This search sought the biaxial strain in the (0001) plane giving NaLiTaNbO6 (R3) a mean nearest-neighbour distance of 1.981 Å, within 0.001 Å. All runs used PET-OMat-S with UPET. Runs were possible only at -0.75, 0, +0.75 and +1.5 %.

A first calculation at 0 % returned 1.984 Å.
The value so far was too high. Since stretching a crystal usually moves its atoms apart, the next run used −0.75 %, which gave 1.981 Å.
This met the target: at −0.75 % the result was 1.981 Å, after two runs.